The objective was a density of 7.91 g/cm³ (tolerance 0.01 g/cm³) for TaSiC2 (R3m), adjusted through the strain along [1-100] under uniaxial stress. Runs were done in VASP 6.6.1 with r2SCAN. No runs could be made outside the settings -2.4, -1.6, -0.8 and 0 %.

The first run, at 0 %, gave 7.88 g/cm³.

It was known that stretching a crystal usually lowers its density. As the current value was too low, the search moved to -0.8 %, which gave 7.91 g/cm³. The result met the target of 7.91 g/cm³ within the tolerance, so no further runs were made.